This search asks which pressure gives NbAlO4 (P-4m2) a density of 5.67 g/cm³, to within 0.02 g/cm³. Each step is a PET-OMAD-S calculation in UPET. We can compute the crystal only at 0, 5, 10 and 20 GPa.

Starting at 5 GPa, we get 5.34 g/cm³. So far the result is too low, and physics points the way: pressure raises the density. The search therefore tries 10 GPa and obtains 5.46 g/cm³.

Drawing a straight line through the two latest points puts the target near 18.7 GPa. At 20 GPa, the nearest setting we can use, the value is 5.68 g/cm³. That is within the tolerance, so the search stops here.